Searching sheets that contain bromine for a given band gap

The aim is to find, among 11 sheets that contain bromine, a crystal whose band gap is 1.594 eV to within 0.100 eV. Candidates were calculated one after another using rev-vdW-DF2 in VASP 6.6.1.

The table below gives, for each candidate, the mean nearest-neighbour distance obtained in earlier calculations.

| candidate | form | mean nearest-neighbour distance (Å) |
|---|---|---|
| FeBr2 | parallel, Br over Fe | 2.60 |
| Cr2Br3Cl3 | single layer | 2.41 |
| CrAsBr | single layer | 2.48 |
| PbIBr | 4 layers | 3.12 |
| Cd3Br4Cl2 | single layer | 2.73 |
| CrBr3 | single layer | 2.50 |
| SnPbBr4 | 2 layers | 3.02 |
| In2BrCl | single layer | 2.93 |
| CrBiS2Br2 | single layer | 2.59 |
| WAsBr | 3 layers | 2.59 |
| Cr3CoS4Br4 | single layer | 2.37 |

For sheets that contain bromine, earlier results indicate that the band gap is mostly larger where the mean nearest-neighbour distance is larger. The choice of candidates follows this tendency. A first calculation on Cd3Br4Cl2 yields 3.310 eV. As the result exceeds the target, the search moves to a smaller mean nearest-neighbour distance. The next candidate, Cr3CoS4Br4 (2.37 Å), yields 0.000 eV. Linear estimate from the last two points: target at a mean nearest-neighbour distance of about 2.54 Å. Closest remaining candidate: CrBr3, at 2.50 Å. Result: 1.539 eV. This is the crystal that was looked for, and the search concludes after three runs.